We want to find, among 13 crystals that contain rhodium, one whose maximum zone-centre phonon frequency without LO shift is 190 cm⁻¹ to within 9 cm⁻¹. Each candidate is calculated in turn with SevenNet-l3i5 in SevenNet 0.13.0. The following table gives the known mean atomic mass for every candidate.

| candidate | structure | mean atomic mass (u) |
|---|---|---|
| Cu3Rh3Sn2 | R-3m | 92.1 |
| Co2NiRh | P3m1 | 69.9 |
| Al7Co4Rh3 | P3m1 | 52.4 |
| Al3NiRhRu | P4mm | 57.3 |
| PtRhRu2 | I4/mmm | 125.0 |
| Al7Co4Rh | Pmmm | 44.0 |
| Al3NiPtRh | P4mm | 72.9 |
| Al3Cu2Rh | Fmm2 | 51.8 |
| Al4NiRh2Ir | Pmm2 | 70.6 |
| Al2PtRh | P4/mmm | 88.0 |
| Al4CoCu2Rh | P4/mmm | 49.6 |
| In2Cu3Rh3 | R-3m | 91.1 |
| Al4Fe2CoRh | P4/mmm | 47.7 |

Earlier results help here. Among crystals that contain rhodium, those whose mean atomic mass is higher mostly have a maximum zone-centre phonon frequency without LO shift that is lower, and this guides the choice.

We begin with Co2NiRh, which gives 317 cm⁻¹. The value lies above the target, so the next candidate should have a higher mean atomic mass. We choose Cu3Rh3Sn2 (92.1 u) and obtain 204 cm⁻¹. This is too high, so we turn to a crystal with a higher mean atomic mass: PtRhRu2, with 125.0 u. It gives 195 cm⁻¹. This is the crystal that was sought, so the search ends here.